### Finding the biaxial strain in the (0001) plane that gives Bi2Se (P-3m1) a target density

The aim of this search is to find the biaxial strain in the (0001) plane at which the density of Bi2Se (P-3m1) reaches 8.39 g/cm³, within 0.01 g/cm³. Each run is an rVV10 calculation in the unnamed plane-wave code. The set of settings for which runs can be carried out is fixed to -0.5, 0, +0.5 and +1 %.

The first run, at +0.5 %, gives 8.43 g/cm³. The next setting follows from the fact that stretching a crystal usually lowers its density. Since the value so far is too high, the run is made at +1 %, and the result is 8.39 g/cm³. That is close enough to the target of 8.39 g/cm³, and the search stops after two runs.